This page records a search for the pressure that brings the lattice parameter a of NiCuAgSn (R3m) to 4.2813 Å (tolerance 0.0080 Å), using PBEsol in the unnamed code. The only settings available for runs are 0, 5, 10 and 20 GPa.

I started at 0 GPa, which gives 4.3440 Å.

The result so far is too high. Since pressure usually shortens the lattice parameters, I moved to 5 GPa, which gives 4.3012 Å.

Still short of the target in the same direction. At 10 GPa the result is 4.2633 Å.

Result of the search: no setting fits. 4.2813 Å falls between the results for the neighbouring settings 5 GPa and 10 GPa, outside the tolerance of both. Closest is 10 GPa (4.2633 Å). A straight line through the two results crosses the target at about 7.6 GPa.

All runs mentioned so far, in the order I made them:

| pressure (GPa) | a (Å) |
|---|---|
| 0 | 4.3440 |
| 5 | 4.3012 |
| 10 | 4.2633 |